Which of the 15 crystals of four elements reaches a formation energy of -1.70 eV/atom, within 0.10 eV/atom? The candidates are calculated in turn with MACE-MPA-0, using MACE.

Values of the volume per atom from earlier calculations are available for all candidates and are listed below.

```
candidate,volume per atom (Å³)
Zr2HfGe2O10 (R-3m),10.48
RbK3Te4Se (Ima2),45.37
Mg3Cd5SeS7 (P3m1),25.58
ZrHfTiN3 (Imm2),11.27
Al4FeHgSe8 (F-43m),22.58
Zr6HfGeO16 (C2),11.59
ScAl2BN4 (Pm),10.37
CaGeSn2O6 (P4/mmm),13.36
BaTi2PbO6 (Amm2),13.31
Hf3Ru3BiAs2 (P3),17.59
Nb2MoCN2 (I4/mmm),11.23
HfGe2SnO8 (Cm),12.52
Zr2ZnNi2Ge (Amm2),15.31
TaNbAsP (Imm2),16.51
AlIn4SbP4 (Cm),26.88
```

In earlier results for crystals of four elements, the volume per atom and the formation energy mostly rise together: a larger volume per atom goes with a higher formation energy. This is used to select the next candidate. The search opens with HfGe2SnO8. Its formation energy is -2.20 eV/atom. Too low. We move to a larger volume per atom and take Hf3Ru3BiAs2, whose volume per atom is 17.59 Å³. The result is -0.54 eV/atom. A straight line through the last two results puts the target at a volume per atom of about 14.05 Å³. Of the remaining candidates, CaGeSn2O6 comes nearest (13.36 Å³), and it gives -1.67 eV/atom. The result falls within the tolerance, and the search among the crystals stops here after three runs.